**Solving for biaxial strain in its plane at a prescribed minimum direct gap of NiO2 (single layer)**

Question: at which biaxial strain in its plane does the minimum direct gap of NiO2 (single layer) reach 1.41 eV, within 0.01 eV? Answered by calculations with WC in SIESTA. The admissible settings are -1.5, 0, +1.5 and +3 %, and no others.

First run, at 0 %: 1.44 eV.

Above the target, with no direction known from a single run. Run 2, at -1.5 %: 1.48 eV.

A straight line through the last two runs reaches the target at about +1.1 %. The nearest available setting is +1.5 %, which gives 1.39 eV.

The target 1.41 eV falls between the results for 0 % and +1.5 %, which are adjacent settings. Both miss the tolerance. Closest: +1.5 %, at 1.39 eV. A straight line between the two results crosses the target near +0.9 %.